Finding the share of Te replaced by Se that gives Te (Pm-3m) the wanted volume per atom

We seek the share of Te replaced by Se at which Te (Pm-3m) attains a volume per atom of 27.640 Å³ to within 0.500 Å³, determining it through PBEsol calculations in VASP. In practice this question can only be addressed at 0, 37.5, 62.5, 87.5 and 100 %, since these are the only settings at which runs are possible.

The search begins at 0 %, where the result is 31.345 Å³. A value that is too high at the very end of the range leaves only the settings on one side to be tried, and the search accordingly moved to 62.5 %, where the result was 25.161 Å³. The last two results, joined by a straight line, point to a setting of about 37 %. The nearest one, 37.5 %, gives 27.585 Å³. As this result falls within the tolerance around the target of 27.640 Å³, the search stopped at this point.